This study addressed the biaxial strain in the (0001) plane required for a volume per atom of 13.13 Å³ in Mn3Ga2InNi6 (P-3m1), within 0.04 Å³. The volume per atom was calculated with MACE-MPA-0 using MACE. Only the settings -2.4, -1.2, 0, +1.2 and +2.4 % were available for the calculations.

The first run, at 0 %, gave 12.89 Å³.

Because stretching a crystal usually gives it more volume and the last result was too low, the search proceeded to +2.4 %. This run gave 13.34 Å³.

Drawing a straight line through the last two points gave an estimate of about +1.3 %. The nearest available setting was +1.2 %, which gave 13.10 Å³.

This met the target of 13.13 Å³ within the tolerance, completing the search after three runs.